**Screening point defects in crystals that contain gallium for a target maximum gap near the Fermi level**

The aim is to find which of 13 point defects in crystals that contain gallium has a maximum gap near the Fermi level of 1.4 eV, within 0.1 eV. The maximum gap near the Fermi level is calculated with PBEsol in VASP 6.6.1, one candidate at a time.

Earlier calculations provide the change in volume per atom for every candidate. These values are collected in the following table.

| candidate | crystal structure | defect | change in volume (%) |
|---|---|---|---|
| Al3Ga3P2N4 | Cm | Sb-doped, cell of 36 atoms | 2.05 |
| Li2AlGaO4 | C2/m | Cd-doped, cell of 32 atoms | 3.50 |
| Al2GaAs2P | P3m1 | Ge-doped, cell of 24 atoms | 0.32 |
| MgGa2O4 | Imma | In-doped, cell of 28 atoms | 2.78 |
| Ga2InP3 | I-4m2 | Ge-doped, cell of 30 atoms | 0.86 |
| AlGaAsP | Fmm2 | 12.5% Ni | −1.51 |
| Sr2GaSbO6 | P4/mbm | Si-doped, cell of 40 atoms | −0.75 |
| GaN | zinc blende | Fe-doped, cell of 32 atoms | 0.09 |
| GaInO3 | R32 | Sn-doped, cell of 40 atoms | 0.92 |
| GaP | zinc blende | Cd-doped, cell of 32 atoms | 1.17 |
| Ga2InN3 | I-4m2 | 16.7% C, +2% biaxial strain in the (001) plane | 1.22 |
| YAlGaN3 | Cc | 16.7% Sn | 1.58 |
| Ga3InAs3P | Pm | S-doped, cell of 32 atoms | 0.32 |

In earlier results for point defects in crystals that contain gallium, candidates with a larger change in volume per atom have mostly had a larger maximum gap near the Fermi level. This is used here to narrow the choice.

The first calculation, for Fe-doped GaN, yields a maximum gap near the Fermi level of 0.9 eV.

To raise the value toward the target, we move to a larger change in volume per atom with Ge-doped Ga2InP3, whose change in volume per atom is 0.86 %. Its result is 0.9 eV.

The value is below the target. The next candidate therefore has a larger change in volume per atom: YAlGaN3 with 16.7% Sn, at 1.58 %, gives 2.2 eV.

Joining the last two results with a straight line points to a change in volume per atom of about 1.14 %. Among those still untried, Cd-doped GaP (1.17 %) is nearest, and its result is 1.5 eV.

This is the crystal the search was looking for, so no further candidates need to be checked.